**On the choice of share of In replaced by Al for a given formation energy of In2O3 (C2/m)**

This search seeks the share of In replaced by Al for which In2O3 (C2/m) has a formation energy of -2.61 eV/atom, with a tolerance of 0.08 eV/atom. Each run is a PBE calculation performed in VASP. Within this study, a crystal can be evaluated at 0, 25, 50, 75 and 100 % only.

Starting at 25 %, one obtains -1.80 eV/atom.

This is above the target, and a single run does not show in which direction to move. A second run is therefore made at 75 %, giving -2.60 eV/atom. This agrees with the target of -2.61 eV/atom within the tolerance, and the search ends after two runs.